Target: a lattice parameter a of 4.457 Å for GaInSb2 (P3m1), within 0.001 Å. The setting varied is share of Ga replaced by Al, and each run uses PBEsol in VASP. Runs can be performed only at 0, 33.3, 66.7 and 100 %.

First run: 4.461 Å at 66.7 %. The value is too high. With only one run the direction is unknown, so a second run follows at 0 %, giving 4.449 Å. A straight line through the last two runs reaches the target at about 44 %. The nearest available setting is 33.3 %, which gives 4.457 Å. That meets the target of 4.457 Å within the tolerance, and the search stops after three runs.

Table of runs, in order of execution:

```
share replaced (%)	a (Å)
66.7	4.461
0	4.449
33.3	4.457
```